## Among crystals that contain gallium, one with the right minimum optical phonon frequency

To find which of 13 crystals that contain gallium reaches a minimum optical phonon frequency of 80.5 cm⁻¹, to within 3.0 cm⁻¹, the candidates go through PET-OMAD-S+D3(BJ) calculations in UPET 0.3.1 one at a time.

Each candidate's volume per atom has been calculated before. The values are as follows.

| candidate | volume per atom (Å³) |
|---|---|
| YGaN2 (Pmc2_1) | 13.9 |
| Sc2AlGaN4 (Cm) | 9.9 |
| Ga2In3AsP4 (Imm2) | 23.0 |
| Ga5SbAs4 (Cm) | 23.0 |
| GaIn4Sb2As3 (Cm) | 28.4 |
| GaInSbP (P3m1) | 26.0 |
| YScGaN3 (P3m1) | 11.3 |
| AlGaInP3 (P3m1) | 21.3 |
| Y2Al2Ga3N7 (R3m) | 10.2 |
| Ga2AsP (P3m1) | 20.7 |
| Ga6SbAsP4 (Cm) | 21.1 |
| GaBSb2 (P-4m2) | 22.0 |
| Ga3AlAs4 (R3m) | 22.1 |

The search is guided by earlier results for crystals that contain gallium, in which a larger volume per atom usually came with a lower minimum optical phonon frequency.

For Ga6SbAsP4, the first candidate, the result is 60.5 cm⁻¹. The result is too low. Aiming higher, we pick a candidate with a smaller volume per atom, namely YGaN2 with 13.9 Å³, and obtain 78.6 cm⁻¹. That is close enough to the target to end the search, after two runs, with this crystal.